Finding the strain along [1-100] under uniaxial stress at which SiGe5N8 (R-3m) reaches the wanted density

We look for the strain along [1-100] under uniaxial stress at which SiGe5N8 (R-3m) has a density of 6.23 g/cm³, within 0.01 g/cm³. All runs use PBEsol in VASP. Runs are possible only at -3.6, -2.4, -1.2 and 0 %.

The first run, at 0 %, gives 6.18 g/cm³. So far the result is too low, and stretching a crystal usually lowers its density. The search therefore moves to -1.2 %, giving 6.23 g/cm³. The result meets the target of 6.23 g/cm³ within tolerance, and the search is complete.